**Adjusting the share of Pb replaced by Sn to set the lattice parameter b of Na2In3Pb3 (Pmmm)**

The question here is which share of Pb replaced by Sn brings the lattice parameter b of Na2In3Pb3 (Pmmm) to 4.830 Å within 0.006 Å, and we address it with PBE in VASP. Because the runs could be performed only at 0, 33.3, 66.7 and 100 %, the search for the wanted value is restricted to these settings.

We begin at 66.7 %, which yields 4.814 Å. This is too low, and a single run does not show which way to go, so a second run is made at 100 %. It gives 4.716 Å. The direction was wrong, so the next run is placed on the other side, at 0 %, and gives 4.901 Å. Drawing a straight line through the last two results places the target near 38 %. The run at 33.3 %, the nearest possible setting, gives 4.829 Å. The value is therefore acceptable, and the search concludes after four runs in total.